## Screening crystals that contain titanium for a target formation energy

This search identifies, among 13 crystals that contain titanium, a crystal whose formation energy equals -0.865 eV/atom within 0.050 eV/atom, calculating one candidate at a time (PET-MAD-S 1.6, UPET 0.3.1).

Previously calculated mean nearest-neighbour distances of the candidates are given below.

\begin{tabular}{lrr}
\hline
candidate & structure & mean nearest-neighbour distance (Å) \\
\hline
Ti3W5 & Im-3m & 2.75 \\
ZrTi2WC4 & I-4m2 & 2.19 \\
HfTi2CN2 & C2/m & 2.15 \\
TiTaNbC3 & P3m1 & 2.20 \\
Ti2NbSi2Ge & P2/m & 2.58 \\
Hf3Ti & Imm2 & 3.06 \\
Ti2CuAuSi4 & P-4m2 & 2.57 \\
TiWN2 & Pmm2 & 2.15 \\
Ti2TaGe6 & C222 & 2.64 \\
TiTa2NbN4 & R3m & 2.15 \\
TiNbAlC & R3m & 2.32 \\
Ti5Si3 & P6\_3/mcm & 2.56 \\
TiMo3N4 & P2/m & 2.16 \\
\hline
\end{tabular}

Earlier results show that crystals that contain titanium with a larger mean nearest-neighbour distance mostly have a higher formation energy. The selection follows this trend.

Ti3W5 is tried first, with a formation energy of -0.047 eV/atom.

Too high. A smaller mean nearest-neighbour distance is needed, so TiNbAlC (mean nearest-neighbour distance 2.32 Å) is calculated, giving -0.708 eV/atom.

The linear estimate is a mean nearest-neighbour distance of about 2.22 Å. TiTaNbC3, whose mean nearest-neighbour distance is 2.20 Å, comes nearest and gives -0.856 eV/atom.

With this result, the crystal matching -0.865 eV/atom is found.